We ask at which biaxial strain in the (001) plane the in-plane stress of TiB (Pnma) reaches -5.480 GPa, within 1.000 GPa. We answer this with PBEsol calculations in GPAW. Calculations are available only at -2, -1, +1 and +2 %.

The initial setting is -2 %. It yields -11.938 GPa. The current result is too low. It is known that more stretching needs more tensile stress. This points to -1 %, which yields -5.748 GPa. The search is complete after two runs, as this result lies within the tolerance.